### Tuning the phonon-limited electron mobility at 300 K of ScInN2 (P3m1) by biaxial strain in the (0001) plane

To find the biaxial strain in the (0001) plane at which the phonon-limited electron mobility at 300 K of ScInN2 (P3m1) comes to 428.14 cm²/(V s) within 10.00 cm²/(V s), we ran PBEsol calculations in Quantum ESPRESSO. For the mobility, the bands were fitted to HSE06 in VASP, and the electron–phonon couplings come from a GGA in Quantum ESPRESSO. Runs were only possible at 0, +1.2, +2.4 and +3.6 %.

A first run was made at +3.6 % and gave 399.19 cm²/(V s).

After the first run at the end of the range gave too low a value, the only settings left were on one side of it. We ran +1.2 % next. The result was 546.74 cm²/(V s).

With the target between the runs at +1.2 % and +3.6 %, we chose +2.4 % from the range between them. The result was 434.94 cm²/(V s).

The value was within the tolerance, so we stopped after three runs.